**Screening crystals of space group Pmm2 for a required maximum zone-centre phonon frequency without LO shift**

This search covers 12 crystals of space group Pmm2. The goal is a maximum zone-centre phonon frequency without LO shift of 736.6 cm⁻¹ within 20.0 cm⁻¹, and candidates are calculated one after another using LDA in CP2K 2026.2. From earlier calculations, the volume per atom of each candidate is already known:

| candidate | volume per atom (Å³) |
|---|---|
| B4SbAsP2 | 13.174 |
| Si7Ge | 19.815 |
| Cr2AsIBr2 | 23.714 |
| CdPbSeS | 30.254 |
| AlGa7Sb8 | 27.850 |
| Al2GaInSb4 | 29.450 |
| GaInSbAs | 27.721 |
| InBAsP | 18.349 |
| Si2GeSn | 23.061 |
| Cr2BiIBr2 | 25.811 |
| AlP3N4 | 11.099 |
| TiSiS2 | 16.180 |

For crystals of space group Pmm2, previous results indicate that the maximum zone-centre phonon frequency without LO shift mostly falls as the volume per atom rises: a larger volume per atom tends to mean a lower maximum zone-centre phonon frequency without LO shift. The choice of candidate follows this trend.

1. The calculation for CdPbSeS, our first candidate, returns 244.1 cm⁻¹.
2. That is below the target, so the next candidate should have a smaller volume per atom: TiSiS2, whose volume per atom is 16.180 Å³. It gives 334.9 cm⁻¹.
3. Too low. We move to a crystal with a smaller volume per atom, namely AlP3N4 (11.099 Å³), which gives 950.0 cm⁻¹.
4. According to a straight line through the two most recent results, the target corresponds to a volume per atom of about 12.862 Å³. The candidate closest to this value is B4SbAsP2, with 13.174 Å³, and it produces 746.8 cm⁻¹.

That meets the requirement, and this crystal is the one the search was after. The search took four runs.